To find the pressure that gives Ge5Te4S (I4/mmm) a mean nearest-neighbour distance of 2.832 Å (within 0.002 Å), I ran a series of PBE calculations in VASP. Only the following settings can be run: 0, 1, 2 and 4 GPa.

The first run, at 0 GPa, gives 2.849 Å.

Here it helps to recall that pressure usually brings the atoms closer together. The value is currently too high, so the next run uses 2 GPa and gives 2.831 Å. That is within tolerance of the target, so the search stops here.